# Searching over the biaxial strain in the (001) plane for a wanted volume per atom of FeNiGe2 (Pmc2_1)

At which biaxial strain in the (001) plane does the volume per atom of FeNiGe2 (Pmc2_1) reach 13.44 Å³? We allow a tolerance of 0.01 Å³ and find the answer with PBE calculations in VASP. We cannot choose any setting we like here. The only ones we can run are -2.25, -1.5, -0.75 and 0 %.

As a starting point we choose 0 %, and the calculation gives 13.61 Å³. Let us use what we know from physics. The current value is too high, and stretching a crystal usually gives it more volume. That points us toward -1.5 %, and the calculation gives 13.44 Å³. We have reached 13.44 Å³ within the tolerance, and the search ends here.